At which biaxial strain in the (001) plane does the density of In3SbAsP (Pm) come to 5.577 g/cm³, within 0.010 g/cm³? This is found out here by a series of calculations with PET-OMAD-S, carried out in UPET. The choice of settings is limited, since a run can be set up only at -2, -1, 0, +1 and +2 %.

To begin with, a calculation is made at +2 %. It gives 5.280 g/cm³. A value that is too low has been obtained. As stretching a crystal usually lowers its density, the next run is made at 0 %. This run yields 5.427 g/cm³. If a straight line is drawn through the last two results, the target is reached at about -2.0 %. The run is made at the nearest available setting, -2 %, and gives 5.577 g/cm³. The difference from the target, 5.577 g/cm³, is now within the tolerance, so the search can be ended.

The runs are collected in the following table in the order in which they were carried out.

| strain (%) | density (g/cm³) |
|---|---|
| 2 | 5.280 |
| 0 | 5.427 |
| -2 | 5.577 |